The question for Rh2O3 (R-3c) is which biaxial strain in the (0001) plane puts its effective electron mass at 2.585 mₑ, allowing 0.060 mₑ either way. We find out with r2SCAN calculations in the unnamed plane-wave code. Only the settings -0.8, 0, +0.8 and +1.6 % were available for the calculations.

The first run, at 0 %, gives 2.700 mₑ. This is too high, but a single point does not show the direction, so we make a second run at +0.8 %. The result is 2.425 mₑ. The settings 0 % and +0.8 % are neighbours, and the target of 2.585 mₑ lies between their results, yet neither result falls within the tolerance. The closer of the two is 0 %, with 2.700 mₑ. A straight line between the two results reaches 2.585 mₑ at about +0.33 %.